This section determines the pressure at which Cd3Te2S (Cm) attains a density of 5.69 g/cm³, within 0.01 g/cm³, using Stillinger-Weber calculations carried out in LAMMPS. Calculations are available at 0, 0.5, 1 and 2 GPa and at no other settings.

Starting at 0 GPa gives a value of 5.63 g/cm³. So far the result is too low. It is known that pressure raises the density, and this points the search toward 1 GPa. The value there is 5.75 g/cm³. A straight line through the last two runs reaches the target at about 0.50 GPa. The nearest available setting is 0.5 GPa, which gives 5.69 g/cm³. This lies within the tolerance of the target, and the search ends after three runs.

All runs described above are collected in the following table, in the order in which they were carried out.

```
pressure (GPa)  density (g/cm³)
0                          5.63
1                          5.75
0.5                        5.69
```